**Screening crystals that contain oxygen for a target band gap**

Among 11 crystals that contain oxygen, one with a band gap of 5.70 eV to within 0.20 eV is sought. Candidates are calculated one after another, using LDA in the unnamed code. Known values of the mean atomic mass are available for all candidates and are given in the following table.

```
candidate         mean atomic mass (u)
Ba2TiO4 (P4/mmm)                  55.2
WO3 (P2_1/c)                      58.0
PbO (P4/nmm)                     111.6
CaTiO3 (I4/mcm)                   27.2
TiO2 (Pbca)                       26.6
LiTaO3 (P4/mbm)                   47.2
SiO2 (Fddd)                       20.0
CoO (rock salt)                   37.5
SrO2 (I4/mmm)                     39.9
SiO2 (Cmcm)                       20.0
Ta2O5 (Cmmm)                      63.1
```

Within crystals that contain oxygen, earlier results associate a higher mean atomic mass mostly with a smaller band gap, which guides the choice.

For the first candidate, TiO2, the band gap comes out as 2.32 eV. The result is too low. The next candidate therefore has a lower mean atomic mass: SiO2 (Fddd), at 20.0 u, which gives 5.60 eV. With this result the target of 5.70 eV is met within the tolerance, and the search among the crystals ends here.